The question is at which biaxial strain in the (0001) plane the volume per atom of AlCu (R-3m) reaches 12.80 Å³, within 0.03 Å³. Calculations with EAM in LAMMPS answer it. No runs can be made at settings other than -3, -2, -1 and 0 %.

A first run at 0 % gives 12.98 Å³.

The last result was too high. It follows from physics that stretching a crystal usually gives it more volume. The search accordingly proceeds to -2 %. The run gives 12.63 Å³.

A linear estimate from the last two runs gives about -1.0 %. The closest setting available is -1 %. The run there gives 12.81 Å³.

The setting -1 % gives 12.81 Å³. The target is met after three runs.